## Screening crystals that contain lithium for a specified volume per atom

Among 12 crystals that contain lithium, a volume per atom of 24.700 Å³ (tolerance 0.500 Å³) is sought. Each candidate is calculated in turn with SevenNet-l3i5 using SevenNet.

The following table gives the known mean atomic mass of every candidate.

\begin{tabular}{lrr}
\hline
candidate & structure & mean atomic mass (u) \\
\hline
LiBTe2 & P3m1 & 68 \\
LiTaO3 & P4/mbm & 47 \\
LiTaO3 & Cmcm & 47 \\
LiSmO2 & P6\_3/mmc & 47 \\
Sr3LiRuO6 & R-3c & 42 \\
LiLaTi2O6 & P4/mmm & 34 \\
LiDy4Cd2Re & R-3m & 133 \\
Li3In & Fm-3m & 34 \\
Li2AuSn & F-43m & 82 \\
SrLiGaP2 & I-4m2 & 45 \\
LiLaTi4Pb2O12 & I4/mmm & 47 \\
Li3InSe2 & Cmme & 49 \\
\hline
\end{tabular}

For crystals that contain lithium, previous results link a higher mean atomic mass to a larger volume per atom in most cases, which informs the next choice.

The search starts with SrLiGaP2, which gives 20.167 Å³. The result falls short of the target. Next is a crystal with a higher mean atomic mass, LiBTe2 (68 u), which gives 22.983 Å³. Linear estimate: mean atomic mass about 82 u. Nearest remaining candidate: Li2AuSn, at 82 u. Result: 17.522 Å³. With Li2AuSn, the result went the wrong way, so the mean atomic mass is not all that counts. The search goes on from here. To bring the value up, LiDy4Cd2Re is taken next, with a higher mean atomic mass of 133 u. It gives 24.587 Å³. This is the crystal that was looked for, after four runs.